Search among 8 films with (110) faces that contain selenium for an electron affinity of 3.56 eV within 0.07 eV, calculating one candidate at a time with r2SCAN in GPAW. Geometries come from an earlier relaxation with PBEsol.

Band gap for each candidate, from earlier calculations:

| candidate | crystal structure | film | band gap (eV) |
|---|---|---|---|
| InCuSe2(110) | I-42d | 8.2 Å | 0.91 |
| Ti3Sn3Se2S10(110) | – | 8 Å, Se at the surface | 0.79 |
| TiSnSe4(110) | Imma | 10.4 Å | 0.71 |
| Zn2TeSe(110) | – | 8 Å, Te at the surface | 2.18 |
| TlCuSe2(110) | I-42d | 6.2 Å | 0.36 |
| Cd2TeSe(110) | – | 9 Å, Se at the surface | 1.59 |
| GaCuSe2(110) | I-42d | 3.9 Å | 2.12 |
| GeSe2(110) | I-42d | 14.3 Å | 1.64 |

The choice is guided by earlier results for films with (110) faces that contain selenium: where the band gap is larger, the electron affinity is mostly smaller.

1. First candidate: Cd2TeSe(110), electron affinity 4.13 eV.
2. This is too high, so a crystal with a larger band gap is taken next: GaCuSe2(110), whose band gap is 2.12 eV. It gives 3.61 eV.

This is the crystal sought, found after two runs.